The question is at which thickness of a film with (001) faces the mean nearest-neighbour distance of Na2Be2O3 (P2_1/c) reaches 1.7834 Å, within 0.0008 Å. Calculations with MACE-MPA-0+D3(BJ) in MACE answer it. Calculations are available only at 4.9, 7.4, 9.8 and 12.3 Å, so the answer must be chosen from these settings.

A first calculation at 7.4 Å yields 1.7790 Å. With the value below the target and no slope available from one run, a second run is made at 12.3 Å, giving 1.7880 Å. Between 7.4 Å and 12.3 Å the value passes the target, so the search continues at 9.8 Å, which gives 1.7839 Å. The target of 1.7834 Å is thereby reached within the tolerance, after three runs in total.